The question addressed here is at which share of Se replaced by S the electron affinity of GeSe (single layer) reaches 3.057 eV, within 0.008 eV. It is answered by HSEsol calculations in VASP 6.6.1. All values refer to crystal structures that had been relaxed with PBEsol in an earlier step. Calculations can be carried out only at 0, 25, 50, 75 and 100 %.

Starting at 100 %, the calculation returns 3.026 eV. The search began at an extreme of the available settings. The value obtained there was too low, which leaves only settings on one side. Of these, 75 % is taken next and gives 3.058 eV. Since this is within the tolerance, the search terminates here, having required two runs.